## Finding the biaxial strain in the (0001) plane that gives WMoN2 (P6_3/mmc) the wanted density

Which biaxial strain in the (0001) plane gives WMoN2 (P6_3/mmc) a density of 13.232 g/cm³, within 0.030 g/cm³? Calculations with PBEsol in Quantum ESPRESSO 7.5 settle this. We can run the calculations only at -1.6, -0.8, 0, +0.8 and +1.6 %.

Our first run uses 0 % and returns 12.923 g/cm³. With the value too low, we turn to -1.6 %, because stretching a crystal usually lowers its density. This run gives 13.227 g/cm³. This meets the target of 13.232 g/cm³ within the tolerance, which ends the search after two runs.